The question was at which biaxial strain in the (001) plane the mean nearest-neighbour distance of WMo3Te2Se3S3 (Pm) would come to 2.5207 Å, with a tolerance of 0.0010 Å. Calculations with MACE-MPA-0+D3(BJ) in MACE 0.3.16 were used to answer it. The available settings were 0, +1.5, +3 and +4.5 %, and no runs were made at other values.

At 0 %, the first calculation gave 2.4931 Å. So far the value had been too low. It is established that stretching a crystal usually moves its atoms apart, so +3 % was chosen for the next run, and it gave 2.5105 Å. The last two runs, joined by a straight line, pointed to about +4.8 %. The next run was therefore made at +4.5 %, the nearest available setting, and gave 2.5202 Å. This was close enough to the target, and we stopped the search at that point.